The question addressed here is which of 12 crystals of three elements reaches a Young's modulus of 76.4 GPa, allowing a deviation of 7.0 GPa. Candidates were calculated singly with PET-OMAD-S in UPET 0.3.1. The table below gives, for each candidate, the mean nearest-neighbour distance obtained in earlier calculations.

<table>
<tr><th>candidate</th><th>structure</th><th>mean nearest-neighbour distance (Å)</th></tr>
<tr><td>BaMgSi</td><td>P4/nmm</td><td>3.004</td></tr>
<tr><td>Al5AuW2</td><td>P4/mmm</td><td>2.729</td></tr>
<tr><td>InBSb2</td><td>P-4m2</td><td>2.456</td></tr>
<tr><td>CaClF</td><td>P4/nmm</td><td>2.531</td></tr>
<tr><td>In3Au2Sb</td><td>R3m</td><td>2.837</td></tr>
<tr><td>Cd7SeS6</td><td>R3m</td><td>2.529</td></tr>
<tr><td>Ga4AsP3</td><td>I-42m</td><td>2.365</td></tr>
<tr><td>CsK3H4</td><td>Pm-3m</td><td>2.914</td></tr>
<tr><td>LiPd2Bi</td><td>Heusler</td><td>2.793</td></tr>
<tr><td>HfAl3B8</td><td>P6/mmm</td><td>1.952</td></tr>
<tr><td>Si3GeC2</td><td>I-4m2</td><td>1.993</td></tr>
<tr><td>Ga2In3N5</td><td>R3m</td><td>2.026</td></tr>
</table>

Earlier results for crystals of three elements show that those with a larger mean nearest-neighbour distance mostly have a lower Young's modulus. This tendency guides the choice of the next candidate.

1. The search begins with Ga4AsP3, which gives 107.8 GPa.
2. To lower the result, a candidate with a larger mean nearest-neighbour distance is needed. Cd7SeS6, at 2.529 Å, gives 44.2 GPa.
3. Linear estimate from the last two points: target at a mean nearest-neighbour distance of about 2.446 Å. Closest remaining candidate: InBSb2, at 2.456 Å. Result: 70.7 GPa.

Since the value is within the tolerance, this crystal is identified as the one sought, and no further candidates need to be examined.